## Locating the share of Ge replaced by Si at which Ge (diamond) attains a required lattice parameter a

Using GPAW with PBE, we determined which share of Ge replaced by Si brings the lattice parameter a of Ge (diamond) to 5.4817 Å, allowing a deviation of 0.0100 Å. Runs are available at 0, 12.5, 62.5, 75 and 100 % and at no other settings.

At 12.5 %, the calculated value is 5.7279 Å.

This is too high, and since a single run does not indicate which direction to take, a second run was performed at 62.5 %. It gives 5.5766 Å.

From the last two runs, a linear estimate puts the target at approximately 94 %. At 100 %, the closest available setting, the value is 5.4757 Å.

This meets the target within the tolerance, and the search is therefore complete.

The runs discussed in this section are tabulated below in order of execution.

\begin{tabular}{lr}
\hline
share replaced (\%) & a (Å) \\
\hline
12.5 & 5.7279 \\
62.5 & 5.5766 \\
100 & 5.4757 \\
\hline
\end{tabular}